Screening crystals that contain arsenic for a target band gap

We search 15 crystals that contain arsenic for a band gap of 1.682 eV, allowing a deviation of 0.070 eV. The calculations, one candidate at a time, use PBE+D2 in Quantum ESPRESSO. The following table shows the known mean atomic mass of all candidates.

\begin{tabular}{lr}
\hline
candidate & mean atomic mass (u) \\
\hline
KSr2AsI2 (P-6m2) & 90.5 \\
CdSnAs2 (I-42d) & 95.2 \\
Si3As4 (P6\_3/m) & 54.8 \\
AlAs (wurtzite) & 51.0 \\
KSr2AsCl2 (P-6m2) & 60.0 \\
GaIn2Sb2As (Imm2) & 103.0 \\
GaIn2AsP2 (Imm2) & 72.7 \\
KSr2AsBr2 (P-6m2) & 74.8 \\
As2O3 (Fdd2) & 39.6 \\
LiAsSe2 (P4/mmm) & 60.0 \\
Ni2SbAs (P-6m2) & 78.5 \\
LiMgAs (half-Heusler) & 35.4 \\
Al3SbAs2 (P3m1) & 58.8 \\
BAs (zinc blende) & 42.9 \\
CdSnAs2 (R-3m) & 95.2 \\
\hline
\end{tabular}

Earlier results for crystals that contain arsenic show that those with a higher mean atomic mass mostly have a smaller band gap, and we use this to guide the choice of candidates.

We begin the search with As2O3, obtaining a band gap of 3.325 eV. The result lies above the target. Following the rule of thumb, we pick a crystal whose mean atomic mass is higher, namely KSr2AsBr2 (74.8 u), and obtain 0.625 eV. Because the value is below the target, we look for a lower mean atomic mass and take AlAs (51.0 u). Its result is 1.703 eV. The search among the crystals is complete, since this one meets the target of 1.682 eV.